Problem: for Si3Sn (Fmm2), which share of Si replaced by Ge brings the bulk modulus to 56.30 GPa within 0.80 GPa? Each trial is a PET-OMAD-S calculation in UPET. Runs are possible only at 0, 33.3, 66.7 and 100 %.

A first run at 0 % yields 66.14 GPa. Result of the first run: too high, at the end of the range. Hence the search continues on the one remaining side, with 33.3 %, which gives 61.40 GPa. By a straight line through the last two runs, the target lies at about 69 %. Running 66.7 %, the closest available, yields 56.22 GPa. This lies within the tolerance, so the search ends after three runs.